The search looks among 14 crystals of space group R3c for one with a minimum optical phonon frequency of 47 cm⁻¹, within 5 cm⁻¹. Candidates are calculated one by one with PET-OMAD-S in UPET. The table lists the bulk modulus of each candidate from earlier calculations.

| candidate | bulk modulus (GPa) |
|---|---|
| Na3SbS3 | 26 |
| K3SbS3 | 16 |
| AlBiO3 | 137 |
| GaInO3 | 171 |
| LiNbO3 | 111 |
| InBiS3 | 60 |
| Zr3CN | 151 |
| ScAlO3 | 185 |
| ScGaO3 | 185 |
| LiOsO3 | 157 |
| In3SbS3 | 45 |
| LiTaO3 | 128 |
| NiBiO3 | 140 |
| AlInO3 | 174 |

Among crystals of space group R3c, a higher bulk modulus has mostly gone with a higher minimum optical phonon frequency in earlier results. The search uses this to pick the next candidate. A first calculation for Zr3CN yields 136 cm⁻¹. The target lies below this value, so InBiS3, at a lower bulk modulus of 60 GPa, is calculated next: 50 cm⁻¹. This crystal satisfies the target, and no further candidates are needed.